**Target mean nearest-neighbour distance of MoS2 (single layer): scan over biaxial strain in its plane**

Calculations with PBE in GPAW 26.7.0 were run for MoS2 (single layer) to find the biaxial strain in its plane giving a mean nearest-neighbour distance of 2.413 Å, within 0.001 Å. Runs could be carried out only at -2, -1, 0, +1 and +2 %.

The search began with a run at 0 % and a result of 2.418 Å. Because stretching a crystal usually moves its atoms apart, a value that was too high pointed towards -2 %. The run at -2 % gave 2.408 Å. A straight line through the last two runs reached the target at about -1.0 %. The nearest available setting was -1 %, which gave 2.413 Å. The value fell within the tolerance around the target of 2.413 Å, which ended the search.